Going through films that contain lithium to match an ionisation energy

The goal is to find, among 14 films that contain lithium, one with an ionisation energy of 6.742 eV to within 0.200 eV. We compute the ionisation energy candidate by candidate, using PBE in Quantum ESPRESSO 7.5. Earlier calculations have the mean nearest-neighbour distance for all the candidates, listed below.

| candidate | crystal structure | film | mean nearest-neighbour distance (Å) |
|---|---|---|---|
| Li2CN2(100) | I4/mmm | 3.7 Å | 1.537 |
| LiP5(100) | Pna2_1 | 15.7 Å | 2.269 |
| LiGeBO4(100) | I-4 | 9.1 Å | 1.578 |
| Li3Sb(0001) | P6_3/mmc | 16.7 Å | 2.681 |
| LiNbO2(11-20) | P6_3/mmc | 5.8 Å | 1.974 |
| Li2HfF6(11-20) | P-31m | 10.1 Å | 1.930 |
| Na3Li3Bi2(11-20) | P-6m2 | 5.2 Å | 2.925 |
| Li2WGeO6(11-20) | R-3 | 7.6 Å | 1.852 |
| LiNbO3(11-20) | R3c | 10.4 Å | 1.884 |
| LiAlO2(11-20) | R-3m | 12.7 Å | 1.917 |
| LiAg3Cl4(100) | C2/m | 12.8 Å | 2.534 |
| Li4AgCl5(100) | I4/mmm | 3.7 Å | 2.344 |
| LiTaO3(11-20) | R3c | 10.4 Å | 1.906 |
| LiI(110) | rock salt | 10.6 Å | 2.861 |

Here is what guides the choice: among films that contain lithium, a larger mean nearest-neighbour distance mostly goes with a lower ionisation energy, going by earlier results. Our first calculation is for Li4AgCl5(100), which comes to 6.376 eV. This undershoots. The search turns to LiP5(100), whose mean nearest-neighbour distance is smaller at 2.269 Å. The result is 4.553 eV. That didn't go as expected. With LiP5(100) we landed further from the target, so clearly the mean nearest-neighbour distance isn't all that matters. Since the result is too low, the next candidate should have a smaller mean nearest-neighbour distance. We take LiGeBO4(100) (1.578 Å) and get 7.161 eV. The value is too high. A crystal with a larger mean nearest-neighbour distance is taken next, Li2WGeO6(11-20) (1.852 Å), and gives 7.305 eV. So Li2WGeO6(11-20) is a step the wrong way, which tells us there's more to this than the mean nearest-neighbour distance. A larger mean nearest-neighbour distance should bring the value down, so we try LiNbO2(11-20) (1.974 Å) and find 2.922 eV. A linear estimate from the last two results suggests a mean nearest-neighbour distance of roughly 1.868 Å. The nearest remaining candidate is LiNbO3(11-20), with 1.884 Å, and it gives 6.658 eV. So this is the crystal we were looking for.